## YCd (CsCl type): finding the share of Y replaced by Lu that gives the wanted lattice parameter c

For YCd (CsCl type), which share of Y replaced by Lu gives a lattice parameter c of 6.301 Å? A result within 0.007 Å counts. We find out with PBEsol in VASP. Only a fixed set of settings can be run: 0, 33.3, 66.7 and 100 %.

First run: at 33.3 %, we get 6.350 Å.

That is too high. One run does not tell us which way to go, so we try a second setting, 100 %. It gives 6.254 Å.

Draw a straight line through the last two results. It hits the target near 67 %. We run at 66.7 %, the closest setting we have, and get 6.305 Å.

Good, that is within the tolerance. No more runs are needed.